We ask at which biaxial strain in the (010) plane the band gap of Ba3B2As4 (P2_12_12_1) reaches 1.41 eV, within 0.02 eV, and answer with PBEsol calculations in the unnamed plane-wave code. Here the calculation accepts only a few settings, namely -2, -1, 0, +1 and +2 %.

Our first setting is 0 %. It gives 1.33 eV. Too low. With only one run we lack a direction, so we calculate at −1 % and find 1.25 eV. A linear estimate from the last two runs points to about +1.0 %. We run at +1 %, the closest setting we have, and get 1.40 eV. This is within the tolerance, so the search stops here.